### On the thickness of a film with (001) faces required for a target work function in AlCo (P2_13)

This section determines the thickness of a film with (001) faces at which the work function of AlCo (P2_13) reaches 4.586 eV, within 0.003 eV. The answer is obtained from PBE+rVV10L calculations in VASP 6.6.1. Geometries were taken from a prior relaxation with PBE. The available runs are restricted to the settings 4.6, 6.9, 9.2 and 11.5 Å.

The first run, at 11.5 Å, gives 4.592 eV. Because the initial run was made at the extreme setting and its value was too high, the search could continue in one direction only. At 6.9 Å the value is 4.548 eV. The results at 6.9 Å and 11.5 Å enclose the target. A run at the intermediate setting 9.2 Å gives 4.585 eV. This lies within the tolerance, and the search is complete after three runs.